Finding the biaxial strain in the (111) plane that gives BN (zinc blende) a chosen strain normal to the plane

The question is which biaxial strain in the (111) plane brings the strain normal to the plane of BN (zinc blende) to 0.34 %, within 0.03 %. Calculations with PBEsol in Quantum ESPRESSO 7.5 answer it. The available settings are -2, -1, +1 and +2 %. No others can be run.

The search starts at +1 %. The result is -0.16 %.

The value so far is too low. It is known that a crystal that is stretched in a plane usually gets thinner across it. This points to -1 %. The run there gave 0.16 %.

The linear estimate from the last two runs is about -2.1 %. The closest setting on offer is -2 %. The result is 0.33 %.

This is within the tolerance. The search ends.